Target: a mean nearest-neighbour distance of 2.6495 Å ± 0.0030 Å for AlSb (zinc blende). Runs with PBEsol+SOC in VASP vary the biaxial strain in the (111) plane until the target is met. Runs are possible only at -2, -1, 0, +1 and +2 %.

The first run, at -2 %, gives 2.6404 Å. Because stretching a crystal usually moves its atoms apart, a value that is too low calls for a step toward -1 %. That run yields 2.6555 Å. The target, 2.6495 Å, falls between two neighbouring settings, -2 % and -1 %. Neither result lies within the tolerance, so no setting fits. -1 % comes nearest with 2.6555 Å. By linear interpolation, the target corresponds to about -1.4 %.